Here we search for the strain along [0001] under uniaxial stress that brings the Fermi velocity of MoP (WC type) to 6.265 ×10⁵ m/s within 0.020 ×10⁵ m/s, using LDA (VWN) in FLEUR MaX-R8.1. Before these calculations, the structures had been relaxed with LDA, which is not the method used for the values here. The available settings are -2.4, -1.6, -0.8 and 0 %, and no others can be used for a run.

We start at 0 % and obtain 6.373 ×10⁵ m/s.

With the first run at one end of the range giving too high a value, the search can only continue toward the other end. The next step is -1.6 %, which yields 6.154 ×10⁵ m/s.

From the last two runs, a straight line suggests -0.79 %. We take the nearest available setting, -0.8 %, and obtain 6.272 ×10⁵ m/s.

This is close enough to 6.265 ×10⁵ m/s, so the search is complete after three runs.